Screening crystals of space group P4mm for a target formation energy

Among 12 crystals of space group P4mm, a crystal with a formation energy of −0.54 eV/atom, within 0.10 eV/atom, was sought. Candidates were calculated one after another using PET-MAD-S 1.6+D3(BJ) in UPET.

Earlier calculations had already given volume per atom for every candidate. These values are listed below.

\begin{tabular}{lr}
\hline
candidate & volume per atom (Å³) \\
\hline
Ca2SnPbF8 & 14.93 \\
Ca2CdSnF8 & 14.24 \\
CsNa2CuS2 & 27.35 \\
Ba2SnPbH8 & 15.33 \\
Ca2H2BrCl & 17.86 \\
CsNa2CuSe2 & 30.04 \\
SrCa2SnF8 & 14.77 \\
CsNa2CuTe2 & 35.54 \\
Ba2SnPbF8 & 17.17 \\
Ba2SnPbCl8 & 28.20 \\
Ca2CdSnCl8 & 27.15 \\
Sr2SnPbF8 & 15.79 \\
\hline
\end{tabular}

Earlier results for crystals of space group P4mm showed that those with a larger volume per atom mostly had a higher formation energy. This guided the choice of candidates.

Starting with CsNa2CuS2, the result was −0.76 eV/atom. The result was below the target, so the next candidate had a larger volume per atom. This was Ba2SnPbCl8 (28.20 Å³), which gave −2.12 eV/atom. The result for Ba2SnPbCl8 did not follow the rule of thumb and moved away from the target. Volume per atom was evidently not all that mattered, and further candidates were calculated. Being too low, the value called for a crystal with a larger volume per atom. CsNa2CuTe2, at 35.54 Å³, was chosen and gave −0.58 eV/atom. The tolerance was met with this crystal, and the search ended.